## A crystal with a given Debye temperature among crystals that contain titanium

Among 14 crystals that contain titanium, one with a Debye temperature of 145.4 K (tolerance 30.0 K) is sought. Each candidate is calculated in turn with PET-OMat-S in UPET 0.3.1.

Known volumes per atom of the candidates, from earlier calculations:

```
candidate           volume per atom (Å³)
ZrTi6CrC4 (P-6m2)                   13.0
ZrTi2VSi6Ge2 (C2)                   14.9
Ti5CN4 (Immm)                        9.7
TiCdCu2Te4 (I-42m)                  29.5
TiAl2Co4W (P4/mmm)                  12.7
TiN (rock salt)                      9.6
Zr2TiCrN4 (P2/m)                    10.7
TiNb2MoN4 (P3m1)                    10.5
HfTi7Si8 (Pm)                       15.3
BaTiFe2O6 (R3)                      12.3
TiMoN2 (P312)                        9.9
ZrHf2TiN4 (C2/m)                    11.4
Ti2Ni3S2 (R-3m)                     13.5
Cs2MgTiBr6 (P-3m1)                  34.9
```

Earlier results for crystals that contain titanium show that those with a larger volume per atom mostly have a lower Debye temperature. This guides the choice.

The first run, for Zr2TiCrN4, gives 637.1 K. Above the target, so a larger volume per atom is needed: TiCdCu2Te4, at 29.5 Å³, gives 160.1 K. The result meets 145.4 K within the tolerance, and this crystal is the one looked for.